Finding the pressure that gives CuAu (P4/mmm) a chosen lattice parameter a

Problem: find the pressure for which the calculated lattice parameter a of CuAu (P4/mmm) lies within 0.004 Å of 2.810 Å. Method: r2SCAN, in the unnamed code. Only the following settings are available for runs: 0, 5, 10 and 20 GPa.

The first run, at 0 GPa, gives 2.852 Å. At this stage the value is too high. Physics helps with the next step: pressure usually shortens the lattice parameters. We therefore choose 5 GPa, which gives 2.828 Å. Drawing a straight line through the last two results, we expect the target near 8.7 GPa. We run at 10 GPa, the closest setting available, and obtain 2.808 Å. We have reached the target of 2.810 Å within the tolerance, which ends the search.